Calculations with Vashishta in LAMMPS 22 Jul 2025 are used to find the biaxial strain in the (001) plane at which the mean nearest-neighbour distance of InP (zinc blende) comes to 2.546 Å, within 0.001 Å. The available runs cover -0.75, 0, +0.75 and +1.5 % and nothing in between.

A first run at 0 % returns 2.541 Å. The value so far is too low. Since stretching a crystal usually moves its atoms apart, the next setting to try is +0.75 %, which gives 2.547 Å. The value meets the target of 2.546 Å within the tolerance. The search is complete after two runs.